# Finding the pressure that gives SrZnOsO4 (I4mm) the wanted lattice parameter a

To find out at which pressure the lattice parameter a of SrZnOsO4 (I4mm) equals 3.780 Å within 0.001 Å, a series of PBEsol runs was made in VASP. Keep in mind that results exist only at 0, 1.5, 3 and 6 GPa.

We start at 6 GPa, which gives 3.766 Å. So far the result is too low. We know that pressure usually shortens the lattice parameters, so the search moves to 1.5 GPa. That run gives 3.788 Å.

From the last two runs, a linear estimate gives roughly 3.1 GPa. The next run is at 3 GPa, the nearest available, and gives 3.780 Å. This lands within the tolerance around the target of 3.780 Å, so no further runs are needed.